The question here is at which biaxial strain in the (100) plane the volume per atom of MnFe11Pd2Pt2 (Amm2) reaches 12.34 Å³, within 0.01 Å³. I answered it with PBEsol calculations in VASP. Keep in mind that we can run it at -2.4, -1.6, -0.8 and 0 %, and at no other setting.

The first run, at -0.8 %, gave 12.41 Å³.

Up to now the value is too high. It is known that stretching a crystal usually gives it more volume. Following that, the search moves on to -2.4 %, where the result is 12.26 Å³.

Drawing a straight line through the last two results puts the target at roughly -1.55 %. The closest setting I could use was -1.6 %, and it gave 12.34 Å³.

This result is close enough to 12.34 Å³, so no further runs are needed. The search took three runs in total.